Searching among crystals that contain gold for a given formation energy

Worked exercise: from a list of 16 crystals that contain gold, identify one with a formation energy of −2.03 eV/atom, give or take 0.06 eV/atom. The calculations use PBE+D3(BJ) in VASP and are done one by one. The table lists the candidates together with their mean atomic masses, which are already known.

| candidate | mean atomic mass (u) |
|---|---|
| Na4Au2TeC (Amm2) | 78.2 |
| Mg3Au (P6_3/mmc) | 67.5 |
| InAuTe2 (P-6m2) | 141.7 |
| CuAuBr2 (P-4m2) | 105.1 |
| LuAuCl4 (C2/m) | 85.6 |
| Ga3Au (Fm-3m) | 101.5 |
| Au4Si3 (R-3m) | 124.6 |
| GaAuTeSe (P-3m1) | 118.3 |
| AgAuIBr (P3m1) | 127.9 |
| LiAlAuPb (F-43m) | 109.5 |
| GaAuO2 (P3m1) | 74.7 |
| LiAuI4 (P2_1/c) | 118.6 |
| Ga3Au (P6_3/mmc) | 101.5 |
| GaAuTe2 (P-6m2) | 130.5 |
| Li3AgAuF5 (Imm2) | 42.1 |
| In2Cu2Au3SnBi (P3m1) | 141.7 |

We are guided by earlier results for crystals that contain gold: within this group, a higher mean atomic mass mostly goes with a higher formation energy.

Take Na4Au2TeC first. Its calculated formation energy is −0.05 eV/atom. Too high, so a lower mean atomic mass is wanted. We take Li3AgAuF5 (42.1 u), which yields −2.03 eV/atom. With this result we have found the crystal sought, and the search ends.